Searching crystals of space group Pa-3 for a given mean nearest-neighbour distance

The task is to pick from 11 crystals of space group Pa-3 the one whose mean nearest-neighbour distance comes within 0.0400 Å of 1.9173 Å. Calculations with PET-MAD-S 1.6 in UPET are run for one candidate at a time. The table below gives the mean atomic mass of each candidate, which is known in advance.

```
candidate,mean atomic mass (u)
BaO2,56
NiS2,41
MgO2,19
PtP2,86
AuSb2,147
NbAs2,81
MgH2,9
HfS2,81
OsTe2,148
IrTe2,149
AlHO2,15
```

The search is guided by a trend seen in earlier results for crystals of space group Pa-3. In these, the ones with a higher mean atomic mass mostly have a larger mean nearest-neighbour distance as well.

Beginning with NbAs2, we find 2.6030 Å. We are above the target and therefore move to a lower mean atomic mass. For MgH2, at 9 u, we find 1.9542 Å. We have therefore found the crystal we were looking for, after two runs in total.